**Crystals of space group P6_3/mmc selected by net spin moment per atom**

Calculations with PBE+U in VASP 6.6.1, carried out for one candidate at a time, are used to find which of 10 crystals of space group P6_3/mmc has a net spin moment per atom of 5.0 μB within 0.1 μB.

From earlier calculations, the candidates have the following values of volume per atom.

| candidate | volume per atom (Å³) |
|---|---|
| EuMg2Co9 | 13.81 |
| Rb3FeCo2F9 | 15.54 |
| Gd9W4Sb | 27.30 |
| K3FeCo2F9 | 14.90 |
| Eu2Zn3Ir | 20.76 |
| Mn2AlGaO5 | 11.75 |
| K3Eu2AuAs2 | 34.14 |
| Gd3Al3SiB2 | 18.58 |
| Cs3FeCo2F9 | 16.67 |
| Gd2Ga3Ru | 19.40 |

For crystals of space group P6_3/mmc, previous results show a larger net spin moment per atom in most cases where the volume per atom is larger. This relation directs the search.

Calculated first, Gd2Ga3Ru has a net spin moment per atom of 2.4 μB. As the result falls short of the target, the next candidate has a larger volume per atom. This is Gd9W4Sb, at 27.30 Å³, which gives 5.0 μB. This crystal is therefore the one sought, and the search ends.